### Searching crystals that contain aluminium for a target band gap

Which of 8 crystals that contain aluminium has a band gap of 4.322 eV, within 0.200 eV? The band gap is calculated for one candidate at a time. The calculations use revPBE+D3(BJ) in CP2K 2026.2. Before these calculations, the structures were relaxed. The method for that step was LDA. The table below shows the known mean atomic mass of each candidate.

```
candidate	structure	mean atomic mass (u)
AlN	zinc blende	20.49
MgAl7	R-3m	26.65
AlIn6P7	I-4m2	66.62
Al7Ga	R-3m	32.32
AlN	wurtzite	20.49
AlN	NiAs type	20.49
AlN	Pa-3	20.49
AlIn6Sb7	I-4m2	112.02
```

Earlier results for crystals that contain aluminium show a trend. Those with a higher mean atomic mass mostly have a smaller band gap. This guides the choice.

First comes MgAl7. Its result is 0.000 eV. Too low. The next candidate needs a lower mean atomic mass. That is AlN (wurtzite), at 20.49 u. Its result is 4.412 eV. This is the crystal we were looking for.